PBEsol calculations in Quantum ESPRESSO 7.5 are used to find the biaxial strain in the (001) plane that gives CoPtIrRuSi8 (Pmm2) an in-plane stress of 3.072 GPa. A result within 0.400 GPa counts as a match. Runs are available only at -2.4, -1.2, +1.2 and +2.4 %.

Starting at -1.2 % gives a value of -0.761 GPa.
The last result was too low. The choice of the next setting follows from the fact that more stretching needs more tensile stress. That setting is +2.4 %. It yields 5.986 GPa.
A linear estimate from the last two runs puts the target near +0.8 %. The run is made at +1.2 %, the closest available setting. The result is 2.886 GPa.
The result of 2.886 GPa at +1.2 % meets the target of 3.072 GPa. In total the search needed three runs.